Data on SrPbBr4 (P4/nmm): density versus pressure

The search described below seeks the pressure at which SrPbBr4 (P4/nmm) has a density of 5.4 g/cm³, within 0.1 g/cm³, with every run done with rev-vdW-DF2 in Quantum ESPRESSO. Runs are available at 0, 2, 4 and 8 GPa and at no other settings, which means the setting in question can only be one of these.

At 4 GPa, the first value obtained is 6.2 g/cm³. It is known that pressure raises the density. With the current value too high, this pointed the search toward 2 GPa, and the run there gave 5.8 g/cm³. Drawing a straight line through the two most recent points puts the target at roughly 0.0 GPa, and the run at 0 GPa, the nearest available setting, yields 5.4 g/cm³. That is close enough to 5.4 g/cm³ to fall within the tolerance, and no further runs were needed.